Calculations with PET-MAD-S 1.6 in UPET are used to find the strain along [100] under uniaxial stress at which the volume per atom of Cs3BrCl2 (Immm) comes to 44.12 Å³, within 0.03 Å³. The available runs cover -3.6, -2.4, -1.2 and 0 % and nothing in between.

Starting from -1.2 %, the calculation gives 44.50 Å³. The value so far is too high. Since stretching a crystal usually gives it more volume, the next setting to try is -2.4 %, which gives 44.32 Å³. A linear estimate based on the last two runs lands at about -3.7 %, so the next run uses -3.6 %, the nearest available setting. It gives 44.14 Å³. The value meets the target of 44.12 Å³ within the tolerance. The search is complete after three runs.

Here are all the runs from this search, in the order they were carried out.

| strain (%) | volume per atom (Å³) |
|---|---|
| -1.2 | 44.50 |
| -2.4 | 44.32 |
| -3.6 | 44.14 |